The goal is to find, among 10 crystals that contain gallium, a crystal with a Young's modulus of 61.93 GPa. A deviation of 5.00 GPa is accepted. The Young's modulus of each candidate is computed separately with SevenNet-0 in SevenNet. The candidates and their mean nearest-neighbour distances, known from earlier calculations, are shown in the table below.

```
candidate     structure  mean nearest-neighbour distance (Å)
GaIn7N8            Pmm2                                 2.13
AlGaCu2O4          P2/m                                 1.90
GaIn3Sb4          Pm-3m                                 3.03
YGa2InN4          P-42m                                 2.07
KNaGa2O4             P1                                 2.14
YSc6GaN8            P-1                                 2.23
Ga5InP6              R3                                 2.40
La2Sc4GaInN8       Cmmm                                 2.25
Al2GaNi2           P3m1                                 2.43
Y3Ga2Ir2Sb2        C2/m                                 2.70
```

The choice of candidates follows a trend seen in earlier results for crystals that contain gallium. In these, a larger mean nearest-neighbour distance usually comes with a lower Young's modulus.

The search begins with YSc6GaN8, which gives a Young's modulus of 248.55 GPa.

The result exceeds the target. So we choose GaIn3Sb4, whose mean nearest-neighbour distance is larger at 3.03 Å. Its result is 47.53 GPa.

The value is below the target. The next candidate needs a smaller mean nearest-neighbour distance. Y3Ga2Ir2Sb2 has 2.70 Å and gives 60.47 GPa.

The tolerance is met by this crystal. The search took three runs in total.